Search among 13 crystals of four elements for a shear modulus of 111.0 GPa, within 4.0 GPa. Method: PET-OMat-S in UPET, one candidate per run. The table below lists the mean nearest-neighbour distance of every candidate, taken from earlier calculations.

| candidate | structure | mean nearest-neighbour distance (Å) |
|---|---|---|
| ZnCd5Se3S3 | P3m1 | 2.5570 |
| GdZn2AgPt2 | Imm2 | 2.7246 |
| TiIrRu2O8 | Cmm2 | 1.9685 |
| NiPtRuSi6 | P3m1 | 2.3946 |
| Ta2Nb2WP5 | R-3m | 2.4919 |
| Li2In2SeS3 | C2 | 2.4800 |
| Mn4GaCo2Si | P-4m2 | 2.4489 |
| Cr2AlGaO6 | R3 | 1.9335 |
| HfTaNb2N4 | C2/m | 2.1885 |
| Ti4MoAs4C | P3m1 | 2.4904 |
| La2AgAuSb4 | P-4m2 | 3.0555 |
| Zr2TiCrN4 | P2/m | 2.1742 |
| BeCu2SnSe4 | Ama2 | 2.3383 |

Guide for the choice: in earlier results on crystals of four elements, those with a larger mean nearest-neighbour distance mostly had a lower shear modulus.

Candidate 1, La2AgAuSb4: shear modulus 32.4 GPa. Below target. Mn4GaCo2Si, whose mean nearest-neighbour distance is smaller at 2.4489 Å, gives 104.0 GPa. By a linear estimate from the last two results, the target lies at about 2.3896 Å in mean nearest-neighbour distance. Next is NiPtRuSi6 (2.3946 Å): 32.4 GPa. For NiPtRuSi6 the result moved the wrong way. This shows that mean nearest-neighbour distance alone does not determine the outcome. The search continues. Since we are below the target, we move to a smaller mean nearest-neighbour distance and try Cr2AlGaO6, with a mean nearest-neighbour distance of 1.9335 Å. This gives 109.6 GPa. This crystal matches the target of 111.0 GPa. The search ends after four runs.